# Selecting from crystals that contain copper by density

Among 10 crystals that contain copper, which has a density of 9.529 g/cm³, within 0.200 g/cm³? To find out, we calculated the density of one candidate at a time with PBEsol in VASP 6.6.1. The mean atomic mass of every candidate is known in advance and is listed below.

| candidate | structure | mean atomic mass (u) |
|---|---|---|
| ZnCuF4 | Cmmm | 34.15 |
| Ga4CdCuO8 | F-43m | 41.63 |
| CrInCoCu | P4mm | 72.32 |
| Nb2CuRu | P4mm | 87.61 |
| Cu2AuSbO4 | P2/m | 63.73 |
| CuSbS2O8 | Pm | 31.45 |
| Al3Ni4Cu | P4/mmm | 47.41 |
| Co2Cu2Ru | I4/mmm | 69.21 |
| CuAuAs | P4/nmm | 111.81 |
| Ga2CuAsS2 | I-4m2 | 57.01 |

In earlier results for crystals that contain copper, the mean atomic mass and the density mostly rise together, so that a higher mean atomic mass goes with a higher density. We use this to pick candidates. The search begins with CuAuAs. Its density is 11.235 g/cm³. The value lies above the target. A crystal with a lower mean atomic mass is therefore next: Nb2CuRu, whose mean atomic mass is 87.61 u. It gives 9.634 g/cm³. That matches the target of 9.529 g/cm³, so this is the crystal sought, found after two runs.